We look for the thickness of a hydrogen-capped film with (110) faces that brings the band gap of SiGe (zinc blende) to 1.559 eV, within 0.050 eV, calculating each setting with PBE in VASP 6.6.1. The settings available for the runs are 3.9, 5.9, 7.8 and 9.8 Å, and no others.

The first run, at 7.8 Å, gives 1.267 eV. That is too low. One run does not show which way to go, so a second run follows at 3.9 Å. It gives 2.149 eV.

Since the runs at 3.9 Å and 7.8 Å bracket the target, the next setting is 5.9 Å, in between. It gives 1.545 eV. The result matches the target within the tolerance, so we stop here.

For reference, here are all the runs from this search, in the order they were carried out:

| thickness (Å) | band gap (eV) |
|---|---|
| 7.8 | 1.267 |
| 3.9 | 2.149 |
| 5.9 | 1.545 |